**Searching crystals that contain phosphorus for a wanted maximum zone-centre phonon frequency without LO shift**

Out of 8 crystals that contain phosphorus, which one has a maximum zone-centre phonon frequency without LO shift of 440.6 cm⁻¹ (within 40.0 cm⁻¹)? To find out, we calculated the maximum zone-centre phonon frequency without LO shift for the candidates one after the other, using r2SCAN in the unnamed plane-wave code. The table below lists the bulk modulus of each candidate, taken from earlier calculations.

| candidate | bulk modulus (GPa) |
|---|---|
| In2SbP (P-4m2) | 53.50 |
| B4PN3 (P-43m) | 290.59 |
| In3AsPN (P3m1) | 73.77 |
| In4SbAsP2 (Amm2) | 57.03 |
| La5As4P (Immm) | 70.81 |
| In6Sb3AsP2 (Pmm2) | 52.16 |
| BPO4 (I-4) | 64.23 |
| BaSrPCl (P4/mmm) | 39.40 |

Our choice was guided by earlier results for crystals that contain phosphorus, where those with a higher bulk modulus mostly also have a higher maximum zone-centre phonon frequency without LO shift.

The first candidate is BPO4, and its maximum zone-centre phonon frequency without LO shift comes out as 1127.7 cm⁻¹. Since this is too high, the next candidate should have a lower bulk modulus. We chose BaSrPCl (39.40 GPa) and got 194.8 cm⁻¹. Following a straight line through the last two points, the target should be at a bulk modulus of roughly 45.94 GPa. In6Sb3AsP2 (52.16 GPa) is the closest remaining candidate, and it gives 290.4 cm⁻¹. The result is too low. In4SbAsP2, with a bulk modulus of 57.03 GPa, is a candidate with a higher bulk modulus, and it gives 300.2 cm⁻¹. We made four runs in total and did not find the crystal we were after. From what we have seen so far, and following the rule that guided the search, its bulk modulus should be somewhere between 57.03 GPa and 64.23 GPa. Unfortunately, no candidate we have not tried yet lies between those two values. The best we managed was 300.2 cm⁻¹, for In4SbAsP2.